I searched for the biaxial strain in the (001) plane at which the minimum direct gap of BaSe (rock salt) is 1.913 eV, give or take 0.007 eV, using WC in FLEUR MaX-R8.1. The crystal structures were relaxed with PBEsol before these calculations. Runs are possible at -2, -1, 0, +1 and +2 % and at no setting in between.

First I tried +1 % and got 2.043 eV. Since the value was too high and a single run gives no direction, I tried -1 % next and got 1.976 eV. A straight line through the last two runs reaches the target at about -2.9 %. The nearest setting available is -2 %, which gave 1.913 eV. Since that falls inside the tolerance, no further runs were needed. In total it took three runs.